# Share of Ti replaced by Hf needed for a given lattice parameter c in Ti2CN (P-3m1)

At what share of Ti replaced by Hf does the lattice parameter c of Ti2CN (P-3m1) come to 5.141 Å, within a tolerance of 0.004 Å? Calculations with PET-OMAD-S in UPET are used to find out. Calculations for this entry are available only at 0, 5.56, 12.5 and 25 %.

The search begins at 12.5 %, where the result is 5.108 Å. The value lies below the target. With only one point it is unclear in which direction to move, so the next run is at 0 %. It gives 5.054 Å. By a linear estimate from the last two runs, the target should lie near 20.1 %. Using the closest available setting, 25 %, gives 5.141 Å. The result lies within the allowed deviation from the target, so the search ends after three runs.

The table that follows lists each of these runs in turn, in the order they were made.

```
share replaced (%)  c (Å)
12.5                5.108
0                   5.054
25                  5.141
```